Which of these 12 crystals that contain titanium reaches a Young's modulus of 95.81 GPa, within 7.00 GPa? We find out by running CHGNet 0.3.0 in the chgnet package on one candidate after another.

From earlier calculations we already know the volume per atom of each candidate:

```
candidate  structure  volume per atom (Å³)
Ca2TiGeO6     P4/mmm                  11.3
Sc2TiBiO6         R3                  12.7
HfTi2TaO8       Cmmm                  11.6
HfTi2VO8        Pmmm                  11.1
TiV3O8          P2/m                  10.4
Hf2TiNbO8         P2                  13.5
TiRu2PbO6         R3                  12.1
TiO2        P4_2/mnm                  10.7
HfTi2NbO8       C2/m                  11.6
TiO2          rutile                  10.7
Hf2TiNbO8         Cm                  14.0
TiWO5         Pmn2_1                  13.5
```

Earlier results give a guide for crystals that contain titanium: when the volume per atom is larger, the Young's modulus is mostly lower. We begin with Hf2TiNbO8 (P2), which gives 68.64 GPa. Too low, so we move to a smaller volume per atom and try Sc2TiBiO6 (12.7 Å³), which gives 94.53 GPa. That is within the tolerance, so the search is over.